### Determination of the pressure that yields a prescribed density in AlBN2 (P-6m2)

At which pressure does the density of AlBN2 (P-6m2) come to 2.29 g/cm³, within 0.02 g/cm³? This is determined below with rVV10 in Quantum ESPRESSO 7.5. The settings considered here are restricted to 0, 2, 4 and 6 GPa.

The first run, at 0 GPa, yields 2.16 g/cm³.
It is known that pressure raises the density. With the current value too low, the calculation was therefore repeated at 2 GPa, which yielded 2.29 g/cm³.
With this value, the target of 2.29 g/cm³ is met within the tolerance, so the search was ended after two runs.